**Determination of the biaxial strain in the (11-20) plane that gave W4MoAs4C (P3m1) the wanted density**

At which biaxial strain in the (11-20) plane does the density of W4MoAs4C (P3m1) come to 13.019 g/cm³, within 0.010 g/cm³? PET-MAD-S 1.6 calculations in UPET were used to find out. No runs could be made outside the settings -2.25, -1.5, -0.75 and 0 %.

A first calculation at -0.75 % returned 12.932 g/cm³.

Because stretching a crystal usually lowers its density, and because the value so far was too low, the search continued with -1.5 %. This run gave 13.018 g/cm³.

This satisfied the target value, 13.019 g/cm³, within the tolerance. The search was stopped after two runs.